**Which share of Zn replaced by Be gives ZnSe (zinc blende) the wanted heat capacity at 300 K**

Runs with PBEsol in Quantum ESPRESSO 7.5 were used to locate the share of Zn replaced by Be at which the heat capacity at 300 K of ZnSe (zinc blende) equals 21.0 J/(K·mol of atoms) to within 0.2 J/(K·mol of atoms). We can run the calculations at 0, 25, 50, 75 and 100 % and at no other setting.

The first run is at 25 % and gives 22.9 J/(K·mol of atoms).

The result lies above the target, so a second point is needed to find the direction. At 75 % the value is 21.0 J/(K·mol of atoms).

That is within the tolerance, so the search stops here.